Adjusting the biaxial strain in the (0001) plane to set the band gap of ScGa2InO6 (R3)

Using PBE in VASP 6.6.1, we look for the biaxial strain in the (0001) plane that gives ScGa2InO6 (R3) a band gap of 2.438 eV, within 0.020 eV. Only a discrete set of settings can be examined here, namely 0, +0.8, +1.6 and +2.4 %.

The first run, at +1.6 %, gives 2.389 eV. This is too low, and a single run does not tell us in which direction to move, so a second run is made at 0 %. It gives 2.561 eV. Drawing a straight line through the last two results, we expect the target at about +1.14 %. The closest setting we can use is +0.8 %. It gives 2.480 eV. The available settings do not allow the target of 2.438 eV to be met within the tolerance. The two neighbouring settings +0.8 % and +1.6 % bracket it, and +0.8 % comes nearer, with 2.480 eV. A straight line between their results meets the target at about +1.17 %.